# Finding the biaxial strain in the (100) plane that gives TaMo2CN2 (Cm) a chosen in-plane stress

At which biaxial strain in the (100) plane does the in-plane stress of TaMo2CN2 (Cm) reach -13.02 GPa, to within 1.00 GPa? We answer this with PBEsol calculations in VASP. Only the settings -1.6, -0.8, +0.8 and +1.6 % are available for runs.

Starting at +0.8 %, we get 5.83 GPa. So far the result is too high, and more stretching needs more tensile stress. That points to -1.6 % as the next setting. It gives -13.04 GPa.

This meets the target of -13.02 GPa within the tolerance, so no further runs are needed. In total the search took two runs. If we interpolate between the runs, -13.02 GPa itself corresponds to about -1.597 %.